At which biaxial strain in the (001) plane does NbW2 (I4/mmm) attain a mean nearest-neighbour distance of 2.7851 Å within 0.0020 Å? I address this question with PET-MAD-S 1.6 in UPET. I could only run calculations at -1.6, -0.8, 0, +0.8 and +1.6 %, so the answer is restricted to these settings.

A first calculation at 0 % results in 2.7672 Å. At this point my result was too low. It is known that stretching a crystal usually moves its atoms apart, so the next setting I chose was +1.6 %, and it yielded 2.7864 Å. The result agrees with 2.7851 Å within the tolerance, which concluded the search. In total I made two runs. I estimate by interpolation between the runs that 2.7851 Å exactly is reached at about +1.492 %.